Finding the biaxial strain in the (0001) plane that gives MgAl2Se2S2 (R-3m) a target mean nearest-neighbour distance

Using PBE+D3(BJ) in VASP, we seek the biaxial strain in the (0001) plane for which the mean nearest-neighbour distance of MgAl2Se2S2 (R-3m) comes to 2.2925 Å, allowing a tolerance of 0.0007 Å. Because the runs could be performed only at -2.4, -1.6, -0.8 and 0 %, the search for the wanted value is restricted to these settings.

Starting at -0.8 %, the calculation returns 2.2972 Å. The value so far was too high. Because stretching a crystal usually moves its atoms apart, the next run used -2.4 %, which gave 2.2878 Å.

Following a linear estimate of about -1.60 % from the last two runs, we take the closest available setting, -1.6 %, which gives 2.2924 Å. That is close enough to the target of 2.2925 Å, and the search is complete after three runs.

The table below lists every run described above, in the order in which it was made.

```
strain (%)	mean nearest-neighbour distance (Å)
-0.8	2.2972
-2.4	2.2878
-1.6	2.2924
```